The goal is the biaxial strain in the (111) plane at which SiC (zinc blende) has a density of 3.088 g/cm³, to within 0.020 g/cm³. Each run uses PBE+D3 in GPAW. Runs are possible only at -3, -1.5, 0, +1.5 and +3 %.

At 0 %, the result is 3.184 g/cm³.

So far the result is too high. We know that stretching a crystal usually lowers its density. That points to +1.5 %, which gives 3.100 g/cm³.

That is within the tolerance, so no further run is needed. Total: two runs.